**Ba2ScNbO6 (P4/mmm): setting the strain normal to the plane by changing the biaxial strain in the (001) plane**

The target is a strain normal to the plane of -0.44 % for Ba2ScNbO6 (P4/mmm), with a tolerance of 0.10 %. The biaxial strain in the (001) plane is varied, and each setting is calculated with r2SCAN in VASP. Only the values -1.6, -0.8, +0.8 and +1.6 % can be sampled in the calculations.

At -1.6 %, the first run gives 1.05 %.

The last value was too high. It is known that a crystal that is stretched in a plane usually gets thinner across it. This points to +0.8 % as the next setting. The run gave -0.48 %. This result lies close enough to the target of -0.44 %. The search stops after two runs.